# Selection of a crystal by effective hole mass from crystals of space group Pm

Among 9 crystals of space group Pm, a crystal with an effective hole mass of 0.956 mₑ, within 0.030 mₑ, was sought by calculating the effective hole mass of one candidate after another with LDA in GPAW 26.7.0 with local orbitals. The atomic positions and cell shapes had been optimized beforehand with r2SCAN+D3(BJ).

The band gap of each candidate is known from earlier calculations and is listed in the following table.

```
candidate      band gap (eV)
Sc3SbTe4Se2              0.5
Hf2Se3S                  0.3
Bi2Sb2TeSe2S3            0.3
MgSn5O6                  0.6
WMoSe2S2                 0.8
ZnSn5O6                  0.6
GaIn3Se2S2               0.4
Mo2SeS3                  0.8
Ga3SbTe4Se2              0.4
```

The choice was guided by earlier results for crystals of space group Pm, in which a larger band gap usually accompanied a larger effective hole mass. For Bi2Sb2TeSe2S3, the first crystal calculated, the effective hole mass is 0.509 mₑ. This is too low, so a crystal with a larger band gap is taken next: MgSn5O6, with a band gap of 0.6 eV. It gives 0.958 mₑ. This crystal is therefore the one that was sought, and the search ended there.